# Picking a crystal by its elastic constant C33 from crystals that contain vanadium

Which of 13 crystals that contain vanadium has an elastic constant C33 of 264 GPa, within 20 GPa? I calculate the elastic constant C33 with PBEsol in the unnamed plane-wave code, one candidate at a time.

From earlier calculations I already know the formation energy of every candidate:

| candidate | structure | formation energy (eV/atom) |
|---|---|---|
| VWN2 | P-3m1 | -0.859 |
| Nb2VC3 | P-3m1 | -0.563 |
| TaVC2 | R3m | 0.047 |
| ZrVSiC | P4/mmm | -0.177 |
| NbVN2 | P-6 | -1.291 |
| TaVN2 | P-6 | -1.264 |
| TaVMoP3 | P-6 | -0.897 |
| NbVSi | P3m1 | 0.017 |
| VMoN2 | P312 | -0.931 |
| TiVGe | I4/mmm | -0.634 |
| VMoC | P3m1 | -0.378 |
| V6Mo | R-3 | -0.042 |
| V3Mo2 | R-3m | -0.118 |

In earlier results for crystals that contain vanadium, the formation energy and the elastic constant C33 mostly move in opposite directions: a higher formation energy usually means a lower elastic constant C33. I let this guide the search. My first calculation is for Nb2VC3, which gives 534 GPa. This is too high, so I take a crystal with a higher formation energy next: V6Mo, whose formation energy is -0.042 eV/atom. It gives 277 GPa. That fits 264 GPa within the tolerance, and the search ends after two runs.